We want the biaxial strain in the (111) plane at which AgCl (rock salt) has a static permittivity of 15.20, within 0.04. The calculations for this are done with PBE in VASP 6.6.1. We can only run the calculations at the following settings: -3, -2, -1 and 0 %. Values in between are not available.

For a start, we try -3 %, which gives 14.41. Here is what we know so far: the first run used the end of the range, and its value is too low. The remaining settings all lie on one side of it. Trying -1 % next, we get 14.85. A linear estimate based on the last two runs points to about +0.6 %. At 0 %, the nearest available setting, the result is 15.21. We have hit the target of 15.20 closely enough, so no more runs are needed. In total the search took three runs.